# Finding the pressure that gives ZrNbSiGe (Pmm2) a chosen lattice parameter a

Problem: find the pressure for which the calculated lattice parameter a of ZrNbSiGe (Pmm2) lies within 0.0040 Å of 3.7476 Å. Method: MACE-MPA-0, in MACE 0.3.16. Only the following settings are available for runs: 0, 3, 6 and 12 GPa.

We begin at 0 GPa and obtain 3.7669 Å. Here pressure usually shortens the lattice parameters. With the value so far too high, that places the next run at 6 GPa, and the result there is 3.7273 Å. From a straight line through the last two points we estimate 2.9 GPa. The closest setting available is 3 GPa, giving 3.7464 Å. The value falls within the tolerance, so no further runs are needed. In all, the search took three runs.

For reference, all runs are collected in the following table in the order they were made.

```
pressure (GPa)   a (Å)
0               3.7669
6               3.7273
3               3.7464
```